Among 11 crystals of space group P31m, a crystal is sought whose minimum optical phonon frequency equals 92.39 cm⁻¹ to within 5.00 cm⁻¹. Candidates are calculated one after the other with PBE in VASP 6.6.1.

For all candidates, the mean atomic mass is available beforehand. The values are as follows.

\begin{tabular}{lr}
\hline
candidate & mean atomic mass (u) \\
\hline
Al3Ga2InSb6 & 88.81 \\
AlGa2In3Sb6 & 103.45 \\
Si5Ge & 35.51 \\
MgZn5O6 & 37.27 \\
Si5PbC6 & 34.97 \\
Si5C & 25.41 \\
Al3Ga2InP6 & 43.42 \\
AlB5N6 & 13.76 \\
Al3Ga2InAs6 & 65.40 \\
Al3Ga2InN6 & 34.94 \\
Al5GaP6 & 32.54 \\
\hline
\end{tabular}

Among crystals of space group P31m, a higher mean atomic mass has mostly gone with a lower minimum optical phonon frequency in earlier results, and the search makes use of this.

For Al3Ga2InP6, the first candidate, the calculated minimum optical phonon frequency is 83.82 cm⁻¹.

This is too low, so a crystal with a lower mean atomic mass is taken next: MgZn5O6, whose mean atomic mass is 37.27 u. It gives 97.25 cm⁻¹.

This crystal is therefore the one sought, and the search ends.